Which biaxial strain in the (001) plane brings the mean nearest-neighbour distance of LaNi2 (cubic Laves) to 2.637 Å, within 0.006 Å? PBE calculations in SIESTA give the answer. Settings are limited to -4.5, -3, -1.5 and 0 %.

First run at 0 %: 2.747 Å. Stretching a crystal usually moves its atoms apart. With the current value too high, the next setting is -1.5 %, which yields 2.710 Å. Drawing a straight line through the last two results puts the target near -4.5 %. The closest available setting is -4.5 %, which gives 2.634 Å. That is close enough to the target of 2.637 Å, and the search stops after three runs.

All runs described above, in the order they were made:

```
strain (%),mean nearest-neighbour distance (Å)
0,2.747
-1.5,2.710
-4.5,2.634
```